**Crystals of space group I4mm that contain carbon: selection by transverse speed of sound**

The task is to find which of 13 crystals of space group I4mm that contain carbon has a transverse speed of sound of 4.7 km/s, within 0.1 km/s. Single-candidate runs with MACE-MPA-0 in MACE are used.

Known mean atomic mass of the candidates:

```
candidate  mean atomic mass (u)
Hf2TiCN2                     74
HfTi2CN2                     52
Hf2TiC2N                     74
Ta2VSiC2                     77
TaNbVC3                      60
Zr2VCN2                      46
Hf3VCN3                      80
Zr2HfCN2                     67
HfTaNbC3                     81
TiNb2CN2                     46
TaNbMoC3                     68
TiTaNbC3                     60
TiTa2SiC2                    77
```

The selection uses a trend seen in earlier results for crystals of space group I4mm that contain carbon: a higher mean atomic mass mostly comes with a lower transverse speed of sound.

First, Zr2HfCN2 is calculated, giving 4.3 km/s. Too low. Moving to a lower mean atomic mass, TaNbVC3 (60 u) is calculated next and gives 4.5 km/s. Linear estimate from the last two points: target at a mean atomic mass of about 53 u. Closest remaining candidate: HfTi2CN2, at 52 u. Result: 4.7 km/s. With a deviation from 4.7 km/s inside the tolerance, this crystal is the one sought.